## Locating the pressure at which CaS (rock salt) reaches a target band gap

At which pressure does the band gap of CaS (rock salt) reach 2.697 eV, within 0.007 eV? This is answered with r2SCAN calculations in GPAW. Runs are available only at 0, 1, 2 and 4 GPa.

At 0 GPa the result is 2.835 eV. Run one sat at the edge of the available settings and came out too high. With one side left to search, 1 GPa is next. Result: 2.800 eV. The last two runs, joined by a straight line, put the target near 3.9 GPa. The run at 4 GPa, the closest setting available, gives 2.697 eV. The target is 2.697 eV, and this result is within tolerance. The search ends after three runs.

The table gives every run in chronological order.

\begin{tabular}{lr}
\hline
pressure (GPa) & band gap (eV) \\
\hline
0 & 2.835 \\
1 & 2.800 \\
4 & 2.697 \\
\hline
\end{tabular}